**How the isotropic strain can bring WC (P-6m2) to a wanted volume per atom**

To find out at which isotropic strain the volume per atom of WC (P-6m2) equals 9.4 Å³ to within 0.1 Å³, a series of PBE calculations was run in the unnamed plane-wave code. Only the settings -3.67, -0.89, -0.59, -0.52, 0, +1.33, +1.75, +2.09, +2.58 and +5.47 % were available for the runs.

I started with a run at 0 %, which gives 10.5 Å³. Physics gives a clear hint here: a stretched lattice has more volume per atom. With the value too high, the next setting to try was −0.59 %, and it produced 10.3 Å³. According to a straight line through the last two points, the target lies at about −3.245 %. The nearest setting that can be used is −3.67 %, which gives 9.4 Å³. This is close enough to the target of 9.4 Å³, so the search ended after three runs.